Goal: the biaxial strain in the (100) plane that brings the minimum direct gap of Si2GeSnO8 (Cmm2) to 2.212 eV, within 0.030 eV. Each run is a calculation with PBEsol in VASP. Runs are possible only at the following settings: -1.6, -0.8, 0, +0.8 and +1.6 %.

Starting at 0 %, the calculation gives 2.393 eV.

The value is too high, but one point does not show the direction. I try +0.8 % next, which gives 2.227 eV.

The target of 2.212 eV is now met within the tolerance, so the search ends after two runs.